**TiAl2 (Pmmn): determination of the biaxial strain in the (001) plane required for a specified strain normal to the plane**

At what biaxial strain in the (001) plane does TiAl2 (Pmmn) have a strain normal to the plane of -0.39 %, within 0.09 %? This is determined by calculation, using PET-OMAD-S in UPET. Runs are limited to -1.5, -0.75, +0.75 and +1.5 %, and no intermediate settings are available.

We began at -0.75 %, which gives 0.42 %. It is known that a crystal that is stretched in a plane usually gets thinner across it. As the present value is too high, the next run uses +0.75 %, which returns -0.45 %. That lies within tolerance, and no further runs are needed.